Goal of this workflow: among 11 films with (10-10) faces, find one whose surface energy is within 0.07 J/m² of 0.59 J/m². The candidates are calculated one at a time in UPET 0.3.1 at the PET-MAD-S 1.6 level.

From earlier calculations, the mean nearest-neighbour distance of every candidate is already known:

\begin{tabular}{lrrr}
\hline
candidate & crystal structure & film & mean nearest-neighbour distance (Å) \\
\hline
Pb3Te2S(10-10) & P-3m1 & 3.9 Å & 2.915 \\
AlN(10-10) & wurtzite & 13.5 Å & 1.845 \\
Ti2Ga(10-10) & P6\_3/mmc & 11.6 Å & 2.625 \\
ZrAl2(10-10) & P6\_3/mmc & 9.2 Å & 2.744 \\
AlAs(10-10) & wurtzite & 13.9 Å & 2.425 \\
Li3N(10-10) & P6/mmm & 12.5 Å & 2.007 \\
ZnPbSeS(10-10) & P6\_3mc & 6.8 Å & 2.502 \\
TiMoN2(10-10) & P-3m1 & 7.4 Å & 2.074 \\
VMoN2(10-10) & P-3m1 & 7.2 Å & 2.025 \\
Sc2GaN3(10-10) & P-3m1 & 5.4 Å & 1.953 \\
CdAuSn2(10-10) & P-3m1 & 7.8 Å & 2.785 \\
\hline
\end{tabular}

Earlier results for films with (10-10) faces show that those with a larger mean nearest-neighbour distance mostly have a lower surface energy. This guides which candidate to try next.

For Pb3Te2S(10-10), the first candidate, we get 0.46 J/m².

Too low, so we pick a candidate with a smaller mean nearest-neighbour distance. CdAuSn2(10-10) has 2.785 Å and gives 0.60 J/m².

This crystal meets the target within the tolerance. The search took two runs in total.